We have 11 crystals of space group R3m that contain selenium and want the one whose density is 7.144 g/cm³, give or take 0.100 g/cm³. Each candidate is calculated separately with PBEsol in GPAW.

Here are the candidates with their mean atomic mass, which is known beforehand.

```
candidate,mean atomic mass (u)
GeSn3Se4,93.08
CuBiTeSe,119.77
LiAsSe2,59.95
AuSbSeS,107.44
CdHgSeS,106.01
AuBiSeS,129.25
Li2Sc2Te3Se,70.70
Zn3CdTe3Se,96.29
LiGaSe2,58.65
BeCd3SeS3,65.17
GaAuTeSe,118.32
```

For crystals of space group R3m that contain selenium, previous results suggest that the mean atomic mass and the density tend to rise together. So a candidate with a higher mean atomic mass is likely to have a higher density as well.

The calculation for Zn3CdTe3Se, the first candidate, gives 5.753 g/cm³. We are below the target, so I chose GaAuTeSe, which has a higher mean atomic mass (118.32 u). The calculation gives 7.194 g/cm³. So this crystal is the one, found after two runs.